For ZrSeS (single layer), the biaxial strain in its plane is varied until the minimum direct gap comes to 2.35 eV within 0.01 eV. Method: HSE06@PBE, program: GPAW. Relaxation of the structures had been done with PBEsol in advance. No settings other than -1.6, -0.8, 0, +0.8 and +1.6 % can be run.

Starting at 0 %, a value of 2.31 eV is found. This is too low. The direction is not known from one run, so a second run is made at +0.8 %. It gives 2.34 eV. This falls within the tolerance, so no further settings were tried.